Calculations with MACE-MPA-0 in MACE, done one candidate at a time, were used to find which of 13 crystals of space group R-3 that contain oxygen has a density of 7.58 g/cm³, within 0.08 g/cm³. The table lists the candidates and their mean atomic mass, which is known in advance.

\begin{tabular}{lr}
\hline
candidate & mean atomic mass (u) \\
\hline
Ti3SnO8 & 32.53 \\
La2AlRuO6 & 50.19 \\
La2HfPbO6 & 75.95 \\
La2MgSiO6 & 42.62 \\
CuSnO3 & 46.05 \\
KTaO3 & 53.61 \\
Y2SnPbO6 & 59.97 \\
CdHgC2O6 & 43.30 \\
Bi2TeO6 & 71.28 \\
AlInO3 & 37.96 \\
Sc2SnPbO6 & 51.18 \\
Li8PbO6 & 23.91 \\
ZnCoO3 & 34.46 \\
\hline
\end{tabular}

The choice is guided by earlier results for crystals of space group R-3 that contain oxygen, where a higher mean atomic mass mostly came with a higher density.

I started with AlInO3. Result: 5.83 g/cm³. Since the value is too low, a higher mean atomic mass is needed. Bi2TeO6, with 71.28 u, gives 7.20 g/cm³. Below target, so the next candidate has a higher mean atomic mass: La2HfPbO6 at 75.95 u. It gives 7.56 g/cm³. This crystal meets the target within the tolerance. Total: three runs.